Here the biaxial strain in the (0001) plane is varied until the calculated minimum optical phonon frequency of Hg2SeS (P3m1) lies within 0.5 cm⁻¹ of 14.3 cm⁻¹. All runs use LDA in SIESTA. No runs can be made between the listed settings, which are -1.2, 0, +1.2 and +2.4 %.

The initial run is made at -1.2 % and returns 10.5 cm⁻¹. With the starting setting at the edge of what is available and its result below the target, the search can only proceed in one direction. It moves to 0 %, where the calculation returns 14.3 cm⁻¹. The value is close enough to the target, and the workflow ends the search at this point.